We searched for the biaxial strain in the (0001) plane that brings the strain normal to the plane of SiO2 (P6_222) to -1.5 % within 0.3 %, using Tersoff in LAMMPS. The possible settings are -2, -1, +1 and +2 %, and no others.

The run at -2 % comes first and gives 2.5 %. The current value is too high. A crystal that is stretched in a plane usually gets thinner across it, so +1 % is the next choice, and it gives -1.3 %. That is within tolerance, so no further run is needed. The search took two runs.